The biaxial strain in the (0001) plane at which the maximum zone-centre phonon frequency without LO shift of Si2GeSn (P3m1) equals 350 cm⁻¹, to within 1 cm⁻¹, is found by calculations in VASP 6.6.1 with PBE. Only the following settings are available for calculation: -3, -1.5, 0, +1.5 and +3 %.

The first run, at -1.5 %, gives 373 cm⁻¹.

The value lies above the target. With only one run, the direction is unknown, so -3 % is tried next. It yields 379 cm⁻¹.

The linear estimate from the last two runs is about +4.2 %. The next run is at the nearest setting, +3 %, and gives 350 cm⁻¹.

The tolerance is met, so no further run is needed.